## Matching a required minimum direct gap within a set of crystals of four elements

The task was to find which of 13 crystals of four elements has a minimum direct gap of 4.62 eV, within 0.10 eV. The minimum direct gap was calculated for one candidate at a time with PBEsol in VASP. Values of mean nearest-neighbour distance for all candidates, taken from previous calculations, were as follows.

| candidate | mean nearest-neighbour distance (Å) |
|---|---|
| BaZrTi2O7 (Imma) | 2.0115 |
| Al3GaIn2N6 (P3m1) | 1.9358 |
| Ba3HfTiO7 (I4mm) | 2.1875 |
| SrPt2PbO6 (P-6m2) | 2.1605 |
| Cu4SiGeS6 (P1) | 2.1997 |
| LiHgAs3O6 (R3) | 1.8265 |
| LiTaGeO5 (C2/c) | 1.8292 |
| K2TaPO6 (Fm-3m) | 1.9495 |
| ZrHf2TiO8 (Amm2) | 2.0006 |
| HfSi2GeO8 (P3) | 1.6571 |
| GaSnBO4 (Pnma) | 1.6541 |
| RbLiTa2O6 (Fm-3m) | 2.1561 |
| CaMgTi2O6 (I-42m) | 2.0097 |

The choice was guided by earlier results for crystals of four elements, among which a larger mean nearest-neighbour distance mostly went with a smaller minimum direct gap. The first candidate was BaZrTi2O7, with a minimum direct gap of 2.46 eV. Since the value fell short of the target, HfSi2GeO8 was chosen for its smaller mean nearest-neighbour distance of 1.6571 Å. The result was 4.59 eV. This crystal fulfilled the target, 4.62 eV, and the search ended after two runs.